This record asks which of 14 crystals that contain magnesium has a band gap of 1.572 eV, to within 0.090 eV. The band gap is calculated for one candidate at a time with LDA in GPAW. The calculations use structures previously relaxed with a different method, PBEsol.

The table below gives the known mean atomic mass for every candidate.

```
candidate       structure  mean atomic mass (u)
MgPt              WC type                   110
Mg3Cd3SeS5           P3m1                    54
MgZnO2                 Cm                    30
Mg3HgTe3S            P3m1                    86
Mg3Cd5Hg2Se8S2         Pm                    87
MgZnCd2O4            Amm2                    47
MgZnO2                 Pc                    30
MgCrO4           I4_1/amd                    23
MgZn3Cd2S6           P31m                    53
MgZnCdO3             P3m1                    42
MgTaNbO6           P4_2nm                    44
MgBe2N2             P-3m1                    14
MgGa2O4               R3m                    33
Mg2AsI                R3m                    63
```

For crystals that contain magnesium, earlier results link a higher mean atomic mass to a smaller band gap in most cases, so candidates were chosen with this in mind. Starting with MgTaNbO6, the calculated band gap is 2.462 eV. Too high. Moving to a higher mean atomic mass, the search takes Mg3Cd3SeS5, at 54 u, which returns 1.455 eV. On a linear estimate the target corresponds to a mean atomic mass of about 53 u. Among those left, MgZn3Cd2S6 lies closest with 53 u. Its result is 1.607 eV. The result lies within the tolerance, which makes this the crystal being looked for.